# Finding the right biaxial strain in the plane normal to [001] for a target volume per atom in BN (wurtzite)

Using LDA in the unnamed code, I looked for the biaxial strain in the plane normal to [001] at which the volume per atom of BN (wurtzite) equals 5.44 Å³ to within 0.02 Å³. I could only run the calculations at -3, -2.4, -1.8, -1.2, -0.6 and 0 %, so the answer has to come from those settings.

My first run, at 0 %, gives 5.76 Å³. So far the value was too high. It is well established that stretching a crystal usually gives it more volume, so the next setting to try was -1.2 %, and it gave 5.63 Å³. Drawing a straight line through the last two results, I expect the target near -2.95 %. I ran the closest available setting, -3 %, and got 5.43 Å³. This is within the tolerance, so the search is over.